### Pressure required for a target lattice parameter a in Al2CO (P-6m2)

This memo describes a search for the pressure at which Al2CO (P-6m2) has a lattice parameter a of 3.4035 Å, within 0.0040 Å. Each run is a calculation with PBEsol in Quantum ESPRESSO 7.5. Runs are possible at 0, 3, 6 and 9 GPa and at no other setting.

The search begins at 0 GPa. The result is 3.4537 Å. So far the result is too high. It is known that pressure usually shortens the lattice parameters, and this points to 3 GPa as the next setting. That run gives 3.4328 Å. A linear estimate from the last two runs puts the target at about 7.2 GPa. We run the nearest available setting, 6 GPa, and get 3.4134 Å. The direction was right, but the step was not large enough. A run further on, at 9 GPa, gives 3.3953 Å. The search ends without a setting inside the tolerance. Settings 6 GPa and 9 GPa are neighbours, and their results bracket 3.4035 Å without either falling within range. Of the two, 9 GPa comes closest with 3.3953 Å. Interpolating linearly between them puts the target at about 7.6 GPa.

The runs discussed so far are summarized below, in the sequence in which they were performed.

```json
[
  {"pressure (GPa)": 0, "a (Å)": 3.4537},
  {"pressure (GPa)": 3, "a (Å)": 3.4328},
  {"pressure (GPa)": 6, "a (Å)": 3.4134},
  {"pressure (GPa)": 9, "a (Å)": 3.3953}
]
```